Screening crystals of space group Fdd2 for a target density

The goal is a density of 6.17 g/cm³, within 0.30 g/cm³, among 16 crystals of space group Fdd2. The candidates are calculated one by one with MACE-MPA-0 in MACE 0.3.16. For guidance, the table below gives the known mean atomic mass of each candidate.

| candidate | mean atomic mass (u) |
|---|---|
| Au2O3 | 88 |
| TaNb2P3 | 77 |
| VSiGe | 51 |
| TiSiGe | 50 |
| HfP2S6 | 48 |
| RbPH2O4 | 23 |
| NiCu | 61 |
| MoSiGe | 66 |
| Sr3As4 | 80 |
| TiP2S6 | 34 |
| In2O3 | 56 |
| Au2S3 | 98 |
| CoAg | 83 |
| ZrHfN2 | 74 |
| TaNbN2 | 75 |
| ZrP2S6 | 38 |

For crystals of space group Fdd2, earlier results suggest that the mean atomic mass and the density mostly rise together, so those with a higher mean atomic mass tend to have a higher density. This guides the choice.

1. The first candidate is MoSiGe, and its density comes out as 7.58 g/cm³.
2. Because the result is too high, we choose In2O3 next, whose mean atomic mass of 56 u is lower. Its value is 7.25 g/cm³.
3. A straight line through the last two results puts the target at a mean atomic mass of about 23 u. Of the remaining candidates, RbPH2O4 comes nearest with 23 u, and it gives 2.73 g/cm³.
4. From a straight line through the previous two points, the target should correspond to a mean atomic mass near 48 u. HfP2S6, with 48 u, is the closest candidate left and comes out at 2.80 g/cm³.
5. Below target. The next choice is VSiGe, with a higher mean atomic mass of 51 u. Its result is 6.21 g/cm³.

That matches the target of 6.17 g/cm³ closely enough, and this crystal is the one the search was after.